For ZnS (P6_3mc), the uniaxial stress depends on the strain along [11-20] under uniaxial stress. Runs with PET-OMat-S in UPET find the strain along [11-20] under uniaxial stress that gives -1.181 GPa, within 0.300 GPa. The choice of setting is limited to -3, -1.5, +1.5 and +3 %.

The first run, at -3 %, gives -2.879 GPa. Result so far: too low. From physics, more stretching needs more tensile stress. The search therefore continues with +1.5 %, which gives 1.394 GPa.

Drawing a straight line through the last two results points to about -1.2 %. The next run is at -1.5 %, the nearest possible. It gives -1.386 GPa. This is within the tolerance. The search ends.